Here we search for the biaxial strain in the (0001) plane that brings the density of Cs2ZrZn3F12 (R-3m) to 4.09 g/cm³ within 0.01 g/cm³, using r2SCAN in GPAW. Only 0, +1.2, +2.4 and +3.6 % can be chosen as settings for a run.

The starting run at 0 % comes out at 4.25 g/cm³.

The value so far is too high. Since stretching a crystal usually lowers its density, the next run uses +2.4 %, which gives 4.14 g/cm³.

Fitting a straight line through the last two results gives about +3.5 %. The next run is at +3.6 %, as close as we can get, and it gives 4.09 g/cm³.

With this, we are within the tolerance of the target, and no further runs are needed.

The following table summarises the runs discussed so far, from first to last.

```
strain (%)  density (g/cm³)
0                      4.25
2.4                    4.14
3.6                    4.09
```